We want to find the biaxial strain in its plane at which Sb4Te3Se3 (single layer) has an electron affinity of 4.5 eV, to within 0.1 eV. The calculations use HSE06@PBE in GPAW. The geometries come from an earlier relaxation with PBE. Only the settings -3, -1.5, 0, +1.5 and +3 % can actually be computed here.

The first run, at +1.5 %, gives 4.9 eV. The value is too high, and one run alone does not show the direction, so we add a run at 0 %. Result: 4.7 eV. A linear estimate from the last two points puts the target near −1.5 %, so we run at −1.5 %, the closest setting, and get 4.5 eV. This is within the tolerance, and no further runs are needed.